Determination of the thickness of a film with (0001) faces at which WSi2 (P6_422) attains a target surface energy

For WSi2 (P6_422), the thickness of a film with (0001) faces giving a surface energy of 1.985 J/m², with a tolerance of 0.008 J/m², was searched for. The calculations were carried out at the PBE level using the unnamed plane-wave code. No runs can be carried out except at 4.4, 6.6, 8.9 and 11.1 Å.

At 11.1 Å, a value of 1.911 J/m² was obtained in the first run. A value below the target was obtained in the first run, which used a setting at one end of the range. The search is therefore continued on the one remaining side, with 6.6 Å. The result is 1.988 J/m². This lies within the tolerance, and the search is ended.